The Fermi velocity of crystals with the half-Heusler structure and a search for a set value

There are 9 crystals with the half-Heusler structure to choose from. We want one with a Fermi velocity of 7.981 ×10⁵ m/s, give or take 0.200 ×10⁵ m/s. We calculate one candidate at a time with PBEsol in Quantum ESPRESSO 7.5. The following table gives the volume per atom of every candidate, taken from earlier calculations.

```
candidate  volume per atom (Å³)
MnPtAs                    17.33
MgPtSb                    20.58
CoCuPt                    14.28
CuPtIr                    15.12
MgPdSb                    20.50
MnPdSb                    19.12
MgNiSb                    18.09
VRuSi                     15.07
PtSiC                     13.27
```

Among crystals with the half-Heusler structure, a larger volume per atom mostly goes with a higher Fermi velocity. This is known from earlier results. It guided my choice.

1. The first candidate is CuPtIr. Its Fermi velocity comes out as 2.405 ×10⁵ m/s.
2. That value is too low. We move to a larger volume per atom and take MgPdSb, whose volume per atom is 20.50 Å³. The result is 8.209 ×10⁵ m/s.
3. This is too high. So we pick a crystal with a smaller volume per atom: MnPdSb, with 19.12 Å³. It gives 7.842 ×10⁵ m/s.

This is within the tolerance. So this crystal is the one, found after three runs.